**Finding the pressure that gives AlInO3 (cubic perovskite) the wanted density**

At which pressure does the density of AlInO3 (cubic perovskite) reach 6.55 g/cm³, within 0.01 g/cm³? To answer this, we ran PBE+D3(BJ) calculations in VASP 6.6.1. Keep in mind that results exist only at 0, 3, 6 and 9 GPa.

The first run, at 0 GPa, gives 6.26 g/cm³. The value so far is too low. Since pressure raises the density, the next setting to try is 6 GPa, which gives 6.46 g/cm³. A straight line through the last two runs reaches the target at about 8.7 GPa. The nearest available setting is 9 GPa, which gives 6.55 g/cm³. That is within the tolerance, so the search stops here.